Here we search for the share of Ga replaced by Sn that brings the distance to the site's neighbours of Ga2AsP (Cm) to 2.40 Å, to within 0.01 Å. Each trial is a calculation with PET-OMAD-S in UPET 0.3.1. Only 0, 5.56, 8.33 and 16.67 % are available as settings for the runs, and any answer must be chosen from among them.

Our first calculation, at 5.56 %, yields 2.54 Å. That lies above the target, and one run alone cannot tell us the direction. A second run at 16.67 % gives 2.56 Å. That change moved the value away from the target. We therefore turn around and try 0 %, which gives 2.40 Å. The result lies within the tolerance, which means the search is finished. Reaching 2.40 Å took three runs.